# Search over biaxial strain in the (0001) plane for a wanted mean nearest-neighbour distance of MgSiO3 (R-3)

The mean nearest-neighbour distance of MgSiO3 (R-3) is to reach 1.807 Å within 0.003 Å. The biaxial strain in the (0001) plane needed is found by calculations with PBE in SIESTA 5.4.2. Runs are possible only at -3, -1.5, 0, +1.5 and +3 %.

Run 1 at 0 %: 1.839 Å. -3 % comes next, because the value is too high and stretching a crystal usually moves its atoms apart. It yields 1.807 Å. The search is complete after two runs, as this result lies within tolerance.